Screening crystals of four elements for a target value of the Debye temperature

Among 13 crystals of four elements, one is sought whose Debye temperature equals 428.6 K within 20.0 K. The candidates are calculated one after the other with SevenNet-l3i5 in SevenNet. The candidates are listed below together with their known mean atomic mass.

```
candidate    structure  mean atomic mass (u)
MgZnSn2O6           R3                 42.31
La2TiZnO6        Fm-3m                 48.71
Hg4Te2SeS       P4/mmm                146.07
Mg3Si2GeP6          C2                 32.30
LuYV2O8            I-4                 41.15
Zr2V2C3N          R-3m                 41.80
Al3Ga3AsP5          Cm                 43.33
In3AuAs3P         Amm2                 99.65
YAl2GaN4          P2/m                 33.58
Si2GeSnO8           Pm                 31.29
La2AlBiO6          R-3                 60.98
NaScPd6O8         Pm-3                 52.15
Al2Ga2InSb5         C2                 91.70
```

The choice is guided by earlier results for crystals of four elements: where the mean atomic mass is higher, the Debye temperature mostly takes a smaller value.

Starting with MgZnSn2O6, the calculated Debye temperature is 451.3 K. The value is too high. Taking La2TiZnO6 next, whose mean atomic mass is 48.71 u and thus higher, gives 415.4 K. As this agrees with the target value of 428.6 K within the tolerance, this crystal is the one sought.